Goal: find, among 11 films with (10-11) faces, a crystal whose surface energy is 0.5 J/m² give or take 0.1 J/m². Method: PBE, code: VASP 6.6.1, one crystal per run. From earlier calculations we already know the mean nearest-neighbour distance of every candidate. Here they are:

\begin{tabular}{lrrr}
\hline
candidate & crystal structure & film & mean nearest-neighbour distance (Å) \\
\hline
Sb(10-11) & R-3m & 7.2 Å & 2.97 \\
Ga2O3(10-11) & R-3c & 4.2 Å & 1.82 \\
CaZn2As2(10-11) & P-3m1 & 6.4 Å & 2.55 \\
Lu2O3(10-11) & P-3m1 & 10.9 Å & 2.10 \\
Te(10-11) & P3\_121 & 11.6 Å & 2.79 \\
In2S3(10-11) & R-3c & 8.2 Å & 2.57 \\
MgAl2C2(10-11) & P-3m1 & 10.5 Å & 2.08 \\
GeSb2Te4(10-11) & R-3m & 3.7 Å & 2.92 \\
MgAl4(10-11) & R-3m & 5.0 Å & 2.67 \\
Al4Ni(10-11) & R-3m & 7.3 Å & 2.51 \\
Rb2O(10-11) & R-3m & 7.3 Å & 2.68 \\
\hline
\end{tabular}

Earlier results tell us that for films with (10-11) faces, the surface energy is mostly lower when the mean nearest-neighbour distance is larger. That guides the choice here.

1. First up is GeSb2Te4(10-11), with a result of 0.3 J/m².
2. The result is below the target. We move to a smaller mean nearest-neighbour distance and pick Te(10-11) (2.79 Å), which gives 0.5 J/m².

The result lies within the tolerance, so this crystal is the one we wanted.